**Strain along [110] under uniaxial stress required for a target volume per atom in NiPt2Ru (P4/mmm)**

This record addresses the following question: at which strain along [110] under uniaxial stress does the volume per atom of NiPt2Ru (P4/mmm) reach 13.356 Å³, within 0.010 Å³? The answer is determined by calculations with PBEsol in Quantum ESPRESSO. Calculations are available only at the following settings: -3.6, -2.4, -1.2 and 0 %.

A first calculation at 0 % gives 13.496 Å³. As stretching a crystal usually gives it more volume, and the value obtained so far was too high, the search continued with -2.4 %. The result was 13.349 Å³. The result is close enough to 13.356 Å³, so no further runs are needed. The search took two runs.